Which of 11 crystals that contain manganese has a maximum zone-centre phonon frequency without LO shift of 611 cm⁻¹, within a tolerance of 20 cm⁻¹? To answer this, the maximum zone-centre phonon frequency without LO shift of individual candidates is calculated in turn with PBEsol in VASP 6.6.1.

Earlier calculations provide the mean nearest-neighbour distance for every candidate. These values are collected below.

| candidate | structure | mean nearest-neighbour distance (Å) |
|---|---|---|
| MnCoTe | half-Heusler | 2.4981 |
| MnAlAu2 | Heusler | 2.7250 |
| MnCoIrSi | F-43m | 2.5090 |
| Mn2PdPt | Pmmm | 2.6716 |
| VMnO4 | Cmmm | 1.8838 |
| MnFe3 | Pmm2 | 2.3841 |
| MnCo3 | P4/mmm | 2.4180 |
| MnInCl3 | R3m | 2.5879 |
| MnO | P4_2/mmc | 1.9329 |
| MnPd2Sb | Heusler | 2.7566 |
| SrMnSeO6 | P312 | 1.9014 |

Earlier results for crystals that contain manganese show that those with a larger mean nearest-neighbour distance mostly have a lower maximum zone-centre phonon frequency without LO shift. This tendency guides the choice of candidates here. Starting with MnCo3, the calculated maximum zone-centre phonon frequency without LO shift is 267 cm⁻¹. This value is too low, so a crystal with a smaller mean nearest-neighbour distance is considered next: VMnO4, whose mean nearest-neighbour distance is 1.8838 Å. It gives 706 cm⁻¹. Drawing a straight line through the two most recent results, the target corresponds to a mean nearest-neighbour distance of roughly 1.9994 Å. Among the candidates left, MnO, with 1.9329 Å, lies closest, and its calculation gives 622 cm⁻¹. As this value is within the tolerance of the target, the search is concluded, and this crystal is the one sought.